**Finding a crystal with a set defect formation energy among tantalum vacancies**

This search asks which of 9 tantalum vacancies has a defect formation energy of 5.9 eV, within 0.2 eV. We calculate the defect formation energy with PBE+D3(BJ) in VASP, one candidate at a time. Earlier calculations supply these values of the outward shift of the neighbours for the candidates:

```
candidate  crystal structure                                      defect  mean outward shift of neighbours (Å)
TaSe2               P6_3/mmc  Ta vacancy (site 1 of 2), cell of 35 atoms                                 -0.14
TaNbS4              P6_3/mmc                Ta vacancy, cell of 35 atoms                                  0.00
TaWSe4                 P-6m2                Ta vacancy, cell of 23 atoms                                 -0.01
Ta2WMoSe8               Pmm2  Ta vacancy (site 2 of 2), cell of 23 atoms                                  0.00
Ta3NbS8                 Pmm2  Ta vacancy (site 1 of 3), cell of 23 atoms                                  0.02
Ta3MoSe8                  Cm  Ta vacancy (site 1 of 3), cell of 23 atoms                                  0.01
TaWSe2S2                P3m1                Ta vacancy, cell of 23 atoms                                  0.03
Ta2Se                 P4/nmm  Ta vacancy (8-fold site), cell of 23 atoms                                 -0.06
TaWS4                  P-6m2                Ta vacancy, cell of 23 atoms                                  0.02
```

For tantalum vacancies, earlier results link a larger outward shift of the neighbours to a higher defect formation energy in most cases, and the choice of the next candidate follows this trend.

For the Ta vacancy in TaSe2, the first candidate, the calculation yields 1.4 eV. Since the value is too low, we move to a larger outward shift of the neighbours and calculate the Ta vacancy in TaNbS4 (0.00 Å), which yields 5.6 eV. From a straight line through the last two points, the target lies at an outward shift of the neighbours near 0.01 Å. The nearest remaining crystal, the Ta vacancy in Ta3MoSe8 at 0.01 Å, returns 4.0 eV. The rule of thumb fails for the Ta vacancy in Ta3MoSe8, whose result moves away from the target. Other factors besides the outward shift of the neighbours matter. To raise the value, the next candidate is the Ta vacancy in Ta3NbS8, with a larger outward shift of the neighbours of 0.02 Å. It gives 5.9 eV. This crystal reaches the target of 5.9 eV within the tolerance, and the search stops.